### SiCO4 (P2): choosing the biaxial strain in the (010) plane to obtain a given mean nearest-neighbour distance

To find the biaxial strain in the (010) plane that brings the mean nearest-neighbour distance of SiCO4 (P2) to 1.4337 Å within 0.0005 Å, a series of PBEsol calculations was run in the unnamed plane-wave code. Calculations are, however, available only at -3.6, -2.4, -1.2 and 0 %, so the answer must be drawn from these settings alone.

Starting at -1.2 %, one obtains 1.4395 Å. It is known that stretching a crystal usually moves its atoms apart. As the result obtained so far is too high, the search moves accordingly to -2.4 %, where the value is 1.4364 Å. Taking the last two results to lie on a straight line gives an estimate of about -3.4 %, and the run is made at the nearest available setting, -3.6 %. It gives 1.4336 Å. This agrees with the target of 1.4337 Å to within the tolerance, and the search ends after three runs.